Which of 10 crystals that contain bismuth has an elastic constant C11 of 157 GPa, within 5 GPa? The elastic constant C11 is calculated with PBE+D3(BJ) in CP2K, one candidate at a time.

The volume per atom of each candidate is known from earlier calculations and is listed below.

| candidate | structure | volume per atom (Å³) |
|---|---|---|
| Bi2SO2 | I4/mmm | 17.9 |
| InBi | zinc blende | 39.0 |
| AlInBi2 | P3m1 | 35.2 |
| Bi2TeO2 | I4/mmm | 20.4 |
| BiSbTe3 | R3m | 33.0 |
| BaBiS2Br | I4mm | 32.0 |
| BiSbS3 | R3m | 24.5 |
| BaBiSe2Br | I4mm | 35.2 |
| Bi2SeO2 | I4/mmm | 18.9 |
| Cd2BiCl | R3m | 34.8 |

In earlier results for crystals that contain bismuth, the volume per atom and the elastic constant C11 mostly move in opposite directions: a larger volume per atom comes with a lower elastic constant C11. The search uses this.

Starting with AlInBi2, the result is 63 GPa. A value below the target calls for a smaller volume per atom. The choice is Bi2TeO2, whose volume per atom is 20.4 Å³, and its result is 143 GPa. The value lies below the target. Next comes Bi2SO2, which has a smaller volume per atom, namely 17.9 Å³, and gives 170 GPa. A straight line through the two most recent points reaches the target at a volume per atom of roughly 19.1 Å³. The nearest candidate left is Bi2SeO2, at 18.9 Å³, and its result is 159 GPa. This crystal is the one sought, and the search ends.